Finding a crystal with a given density among crystals that contain molybdenum

Here the question is which of 13 crystals that contain molybdenum reaches a density of 4.22 g/cm³ within 0.30 g/cm³, answered by calculating one candidate at a time with PBE in Quantum ESPRESSO. Below, the candidates are listed together with their mean atomic mass, which is known beforehand.

| candidate | structure | mean atomic mass (u) |
|---|---|---|
| TaV2MoO6 | R3 | 47.5 |
| MoB2 | R-3m | 39.2 |
| CrMoO6 | P4mm | 30.5 |
| Mo2SiC | P-6m2 | 58.0 |
| KNaCu2Mo2N4 | P-42m | 43.7 |
| NiPd2MoGe2 | P-4m2 | 85.5 |
| AlMo6Sn | Pm-3 | 90.2 |
| Zr4Mo2CN | P-3m1 | 72.9 |
| MgMoPb2O6 | C2/m | 63.1 |
| CoMo3 | P4/mmm | 86.7 |
| WMo | R-3m | 139.9 |
| Ti4Mo2CN | P-3m1 | 51.2 |
| HfMoN2 | Imm2 | 75.6 |

Among crystals that contain molybdenum, a higher mean atomic mass has mostly gone with a higher density in earlier results, and the choice of candidates follows this trend. For AlMo6Sn, the first candidate, the result is 9.33 g/cm³. As the value is above the target, MoB2 is chosen next for its lower mean atomic mass of 39.2 u, and it gives 7.10 g/cm³. The value lies above the target. The search therefore moves to CrMoO6, whose mean atomic mass of 30.5 u is lower, and obtains 3.43 g/cm³. At the end of the search, no candidate matched. The results so far, combined with the rule that guided the selection, narrow the expected mean atomic mass to values between 30.5 u and 39.2 u. No candidate left untried falls within these bounds. The closest result, 3.43 g/cm³, was obtained for CrMoO6 over three runs in total.